We want the band gap of LiPN2 (I-42d) at 4.218 eV, within 0.007 eV. Calculations with r2SCAN in VASP tell us which pressure achieves this. The answer has to come from a fixed set of settings, because runs are possible only at 0, 5, 10, 15 and 20 GPa.

We begin at 0 GPa, which gives 4.357 eV. Our first choice is the setting at one end of the range, and the result is too high. Only one side is left to search. We continue with 5 GPa, which gives 4.313 eV. A linear estimate from the last two runs points to about 15.8 GPa. We run at 15 GPa, the closest setting we have, and get 4.245 eV. If we draw a straight line through the last two results, it hits the target near 19.0 GPa. At 20 GPa, the nearest setting, we obtain 4.213 eV. The result matches 4.218 eV within the tolerance, which ends the search.

For reference, the table sets out all the runs so far, from first to last.

<table>
<tr><th>pressure (GPa)</th><th>band gap (eV)</th></tr>
<tr><td>0</td><td>4.357</td></tr>
<tr><td>5</td><td>4.313</td></tr>
<tr><td>15</td><td>4.245</td></tr>
<tr><td>20</td><td>4.213</td></tr>
</table>